Among 13 crystals of space group I4mm that contain carbon, I want one whose bulk modulus is 298.1 GPa, within 2.0 GPa. I run SevenNet-l3i5 in SevenNet, one candidate after another. The formation energy of every candidate is already known from earlier calculations. I list them here.

```
candidate  formation energy (eV/atom)
Zr2HfCN2                        −1.50
Zr2NbCN2                        −1.23
Nb2VCN2                         −0.78
TiTaNbC3                        −0.72
Ti2VCN2                         −1.26
TaNbVC3                         −0.51
HfTa3NbC5                       −0.70
Ti2NbCN2                        −1.26
Nb2AlCN2                        −0.79
HfTi2CN2                        −1.52
TaNbCrC3                        −0.27
TaNb2CN2                        −0.83
HfTaNbC3                        −0.74
```

For crystals of space group I4mm that contain carbon, I know from earlier results that the bulk modulus is mostly higher when the formation energy is higher. I pick candidates accordingly.

First candidate: Zr2NbCN2. Result: 255.5 GPa. That is below the target. Next is TaNbVC3, with a higher formation energy of −0.51 eV/atom. Result: 338.9 GPa. The last two results, joined by a straight line, point to a formation energy of about −0.86 eV/atom. I pick TaNb2CN2, at −0.83 eV/atom, and get 276.9 GPa. A linear estimate gives a formation energy of about −0.72 eV/atom. Among the remaining candidates, TiTaNbC3 is closest with −0.72 eV/atom. It gives 288.2 GPa. A straight line through the last two results puts the target at a formation energy of about −0.62 eV/atom. Of those left, HfTa3NbC5 comes nearest, at −0.70 eV/atom. It gives 296.8 GPa. This is the crystal I was looking for.